Consider Y2C (R-3m). Calculations with PBEsol in VASP are used to find the biaxial strain in the (0001) plane at which its volume per atom equals 22.31 Å³, to within 0.05 Å³. We are restricted to the settings -3, -2, -1 and 0 %, and no other runs can be performed.

At −2 %, the starting point, the result is 21.57 Å³. So far the value is too low. Since stretching a crystal usually gives it more volume, the next setting should lie on the side that corrects this, and we therefore try −1 %, which gives 21.93 Å³. The straight line through the two latest runs meets the target at about +0.1 %. Taking the nearest available setting, 0 %, we find 22.28 Å³. This is within the tolerance of the target, so the search ends here.